## Search over biaxial strain in the (0001) plane for a chosen density of Mg3Zn2CdO6 (P3m1)

The density of Mg3Zn2CdO6 (P3m1) was to be brought to 4.342 g/cm³, within 0.009 g/cm³, by choosing the biaxial strain in the (0001) plane. Each run used PBE in VASP. Runs were possible only at -2, -1, 0, +1 and +2 %.

The search started at −1 %, which gave 4.433 g/cm³. The last value came out too high. As stretching a crystal usually lowers its density, the appropriate side was clear, and +1 % produced 4.345 g/cm³. This was close enough to 4.342 g/cm³ to end the search. In total it took two runs.